## Strain along [001] under uniaxial stress as a means to set the uniaxial stress of TiAlRu (Amm2)

The target is a uniaxial stress of −6.0 GPa ± 0.6 GPa for TiAlRu (Amm2). The required strain along [001] under uniaxial stress is found from r2SCAN runs in VASP 6.6.1. Calculations are available only at -3, -1.5, +1.5 and +3 %.

The run at +1.5 % returns 2.8 GPa.

Because more stretching needs more tensile stress, a value that is too high points to −1.5 %. It gives −3.0 GPa.

The linear estimate is about −3.1 %. Its nearest available setting, −3 %, returns −6.1 GPa.

The result lies within tolerance, so the search stops after three runs.